### Matching a set effective electron mass among crystals that contain scandium

Which of 8 crystals that contain scandium has an effective electron mass of 1.952 mₑ, within 0.060 mₑ? The effective electron mass is calculated with r2SCAN in VASP 6.6.1, one candidate at a time. The band gap of each candidate, known from earlier calculations:

| candidate | structure | band gap (eV) |
|---|---|---|
| ScZn2PN4 | I-4 | 2.57 |
| ScInAg2S4 | I-4 | 1.92 |
| ScNb2AlO8 | Cm | 3.74 |
| LuScIn2O6 | I-42m | 2.26 |
| La2YSc3O9 | P3m1 | 3.49 |
| Sc2Se3 | Pnma | 0.51 |
| ScAl2In3N6 | P2/m | 1.47 |
| Sc2Si2O7 | C2/m | 4.94 |

Earlier results show a pattern for crystals that contain scandium. Those with a larger band gap mostly also have a larger effective electron mass, which guides the next pick.

First: ScInAg2S4, with an effective electron mass of 0.390 mₑ. Below the target. A larger band gap is tried with Sc2Si2O7 (4.94 eV), which gives 1.961 mₑ. With this result the search is complete: this crystal meets 1.952 mₑ.